For 13 crystals of three elements, the question is which one reaches an effective electron mass of 0.6 mₑ within 0.1 mₑ. One candidate after another is calculated with BEEF-vdW, using VASP 6.6.1.

Each candidate's band gap, from earlier calculations, appears in the table below.

```
candidate,structure,band gap (eV)
LuGaO3,cubic perovskite,3.154
ZrHf3O8,P1,3.952
VGaO4,P2/c,1.404
LuSbO4,I4_1/a,2.208
Zr3HfO8,P1,3.754
ScAuTe2,R-3m,0.324
AlIn4P5,R3m,0.803
Y2Si2S7,C2/m,1.545
Zn2TeSe,I-42d,0.973
ScAuO2,R-3m,1.821
HfSiS4,I4_1/amd,1.746
Al5Sb2As3,Imm2,0.937
NaBeBi,P6_3/mmc,0.703
```

Among crystals of three elements, a larger band gap has mostly gone with a larger effective electron mass in earlier results. The choice of candidate follows this.

1. For the first candidate, LuSbO4, the effective electron mass comes out as 0.3 mₑ.
2. Because the last result is too low, LuGaO3 is chosen next for its larger band gap, 3.154 eV. It yields 0.5 mₑ.

In total two runs were needed to find the crystal that was looked for.